Screening of chlorine-doped crystals for a given change in volume per atom

Among 12 chlorine-doped crystals, one with a change in volume per atom of 3.310 % (tolerance 0.200 %) is sought. Candidates are calculated one by one using LDA in VASP 6.6.1. Earlier calculations give the following values of distance to the site's neighbours for the candidates.

<table>
<tr><th>candidate</th><th>crystal structure</th><th>defect</th><th>mean distance to neighbours (Å)</th></tr>
<tr><td>SbPO5</td><td>C2/c</td><td>Cl-doped, cell of 28 atoms</td><td>2.0176</td></tr>
<tr><td>NbCrAlC</td><td>P6_3mc</td><td>Cl-doped, cell of 32 atoms</td><td>2.3189</td></tr>
<tr><td>WMo3N4</td><td>P-6m2</td><td>Cl-doped, cell of 32 atoms</td><td>2.3064</td></tr>
<tr><td>Y4P2S3</td><td>P-6m2</td><td>Cl-doped, cell of 27 atoms</td><td>2.6680</td></tr>
<tr><td>Sn4SeS7</td><td>R3m</td><td>Cl-doped, cell of 24 atoms</td><td>2.7387</td></tr>
<tr><td>Ba2SrSn3O9</td><td>P-3m1</td><td>Cl-doped, cell of 30 atoms</td><td>2.5103</td></tr>
<tr><td>MgSiO3</td><td>C2/m</td><td>Cl-doped, cell of 30 atoms</td><td>2.3161</td></tr>
<tr><td>Zn2CdSe3</td><td>P3m1</td><td>Cl-doped, cell of 24 atoms</td><td>2.6162</td></tr>
<tr><td>La3YO6</td><td>P3m1</td><td>Cl-doped, cell of 30 atoms</td><td>2.8870</td></tr>
<tr><td>PdTeSe</td><td>P3m1</td><td>Cl-doped, cell of 27 atoms</td><td>2.5877</td></tr>
<tr><td>Li2Si2O5</td><td>Ccc2</td><td>Cl-doped, cell of 36 atoms</td><td>2.2239</td></tr>
<tr><td>TaNbC2</td><td>P-6m2</td><td>Cl-doped, cell of 32 atoms</td><td>2.5106</td></tr>
</table>

The choice of candidates follows a trend seen earlier for chlorine-doped crystals. Where the distance to the site's neighbours is larger, the change in volume per atom is mostly smaller.

1. The first candidate is Cl-doped PdTeSe. Its change in volume per atom comes out as 0.446 %.
2. Since the result is below target, Cl-doped MgSiO3 is chosen for its smaller distance to the site's neighbours of 2.3161 Å. It gives 6.427 %.
3. Fitting a straight line to the last two results gives a distance to the site's neighbours near 2.4576 Å. Cl-doped Ba2SrSn3O9, with 2.5103 Å, is closest among those left and returns 5.984 %.
4. Since the result is above target, Cl-doped TaNbC2 is chosen for its larger distance to the site's neighbours of 2.5106 Å. It gives 3.362 %.

This is the crystal that was looked for, and the search ends.